### Finding the biaxial strain in the (0001) plane at which Ge7Sn (P3m1) reaches a wanted density

The task is to find the biaxial strain in the (0001) plane that brings the density of Ge7Sn (P3m1) to 5.20 g/cm³ within 0.01 g/cm³. I use PBEsol in Quantum ESPRESSO for each run. Only the following settings can be computed: 0, +1, +2 and +3 %.

The first run, at 0 %, gives 5.36 g/cm³.

The result is too high. I know that stretching a crystal usually lowers its density, so the next setting is +1 %. It gives 5.28 g/cm³.

The straight line through the last two runs crosses the target at about +2.0 %. I therefore calculate at +2 %, the nearest setting, which yields 5.20 g/cm³.

This is within the tolerance, so the search ends here after three runs.